### Pd (fcc): setting the volume per atom by share of Pd replaced by Rh

Sought here is the share of Pd replaced by Rh that gives Pd (fcc) a volume per atom of 13.508 Å³ within 0.050 Å³. The values come from PET-OMAD-S in UPET 0.3.1. At settings other than 0, 25, 50, 75 and 100 %, no runs can be done.

Starting at 25 % yields 14.269 Å³. One point cannot show which way lowers the value, so a second run is made at 0 %: 14.536 Å³. Following a straight line through the last two runs leads to about 96 %. At 100 %, nearest to that, the result is 13.478 Å³. This falls within the tolerance, so the search for 13.508 Å³ ends with three runs.